### Control of lattice parameter c in Sn2AsBr (Amm2) by pressure

This memo describes a search for the pressure at which Sn2AsBr (Amm2) has a lattice parameter c of 12.008 Å, with a tolerance of 0.020 Å. The calculations use rVV10 in Quantum ESPRESSO. Only the following settings can be evaluated: 0, 0.5, 1, 1.5 and 2 GPa.

The first run, at 1 GPa, gives 12.088 Å.

With the result too high, the next setting is chosen on the side indicated by physics: pressure usually shortens the lattice parameters. The run at 1.5 GPa returns 11.996 Å. This is within the tolerance of the target, and the search ends.